### Finding the pressure that gives CsO (Immm) a chosen minimum direct gap

Calculations with PBE, run in GPAW, can tell us at which pressure the minimum direct gap of CsO (Immm) comes to 1.835 eV, within a tolerance of 0.010 eV. Only the following settings can be computed: 0, 1, 2 and 4 GPa.

We begin at 0 GPa, which gives 1.722 eV.

The first run already used a setting at one end of the available range, and its result came out too low. That leaves only settings on one side to try, so the next run uses 2 GPa. It gives 1.897 eV.

The last two points, joined by a straight line, suggest about 1.3 GPa. So the next run is at 1 GPa, the nearest setting, with a result of 1.830 eV.

The value now falls within the accepted range around the target, so the search is complete after three runs.